# Search over pressure for a target lattice parameter c in ZrNb3Al2C2 (P3m1)

For ZrNb3Al2C2 (P3m1), the goal is a lattice parameter c of 13.9098 Å within 0.0100 Å, and the pressure that gives it is sought through MACE-MPA-0 calculations in MACE 0.3.16. The available settings were limited to 0, 1.5, 3 and 6 GPa.

At 0 GPa, the first run yields 13.9406 Å.

The value so far is too high. Since pressure usually shortens the lattice parameters, the next setting is 3 GPa, which gives 13.8425 Å.

According to a straight line through the two latest runs, the target should be met near 0.9 GPa. The nearest setting, 1.5 GPa, gives 13.8905 Å.

Between 0 GPa and 1.5 GPa, two neighbouring settings, the result passes through 13.9098 Å, but neither one lies within the tolerance. The nearest result is 13.8905 Å for 1.5 GPa. A straight line between them would reach the target at roughly 0.9 GPa.